Pressure needed for a given lattice parameter b in TaVS5 (Pm)

The question here is at which pressure the lattice parameter b of TaVS5 (Pm) reaches 3.97 Å, within 0.02 Å. It is answered with LDA calculations in SIESTA. Calculations for this entry are available only at 0, 1.5, 3 and 6 GPa.

The first run, at 0 GPa, gives 4.04 Å. Given that pressure usually shortens the lattice parameters, a result that is too high calls for a move toward 3 GPa. The run there gives 3.83 Å. By a linear estimate from the last two runs, the target should lie near 1.0 GPa. Using the closest available setting, 1.5 GPa, gives 3.96 Å. With this the result falls inside the tolerance, so no further runs are needed.